Searching crystals with the spinel structure for a target density

Target: a density of 5.128 g/cm³, within 0.090 g/cm³. The candidates are 8 crystals with the spinel structure. Their density is calculated one by one with WC in Quantum ESPRESSO. Known values of the mean atomic mass for the candidates are these.

```json
[
  {"candidate": "Mg2GeO4", "mean atomic mass (u)": 26.5},
  {"candidate": "ZnIn2O4", "mean atomic mass (u)": 51.3},
  {"candidate": "CdAl2O4", "mean atomic mass (u)": 32.9},
  {"candidate": "In2CdO4", "mean atomic mass (u)": 58.0},
  {"candidate": "ZnAl2O4", "mean atomic mass (u)": 26.2},
  {"candidate": "Mg2SnO4", "mean atomic mass (u)": 33.0},
  {"candidate": "Na2WO4", "mean atomic mass (u)": 42.0},
  {"candidate": "Na2MoO4", "mean atomic mass (u)": 29.4}
]
```

Among crystals with the spinel structure, a higher mean atomic mass mostly goes with a higher density. Earlier results show this. The choice of candidate follows from it.

Mg2SnO4 is calculated first. Its density is 4.834 g/cm³. The value falls short. A higher mean atomic mass should help. Na2WO4 has 42.0 u and gives 5.086 g/cm³. It matches the target of 5.128 g/cm³. The search stops after two runs.